This record asks which of 13 crystals of space group P-43m has a mean nearest-neighbour distance of 2.652 Å, to within 0.030 Å. The mean nearest-neighbour distance is calculated for one candidate at a time with PET-OMAD-S in UPET 0.3.1. For reference, the mean atomic mass of every candidate is given below.

```
candidate   mean atomic mass (u)
TaCu3S4                     62.5
Ga3InP4                     56.0
Ga4SbP3                     61.7
Si3C5                       18.0
Zn3BeSe4                    65.1
Li3NbTe4                    78.0
Al4SbP3                     40.3
NaAg3I4                    106.8
B4SbP3                      32.2
Cd4Se3S                     89.8
Cd4Te3S                    108.1
BaLi3GaTe4                  82.0
Si5Sn3                      62.1
```

For crystals of space group P-43m, earlier results link a higher mean atomic mass to a larger mean nearest-neighbour distance in most cases, so candidates were chosen with this in mind. The first candidate is Zn3BeSe4, with a mean nearest-neighbour distance of 2.322 Å. To bring the value up, a candidate with a higher mean atomic mass is needed. BaLi3GaTe4, whose mean atomic mass is 82.0 u, gives 2.798 Å. Draw a straight line through the last two results. It reaches the target near a mean atomic mass of 76.8 u. The closest remaining candidate is Li3NbTe4 (78.0 u), and it gives 2.671 Å. As this is close enough to the target of 2.652 Å, no further crystals were examined.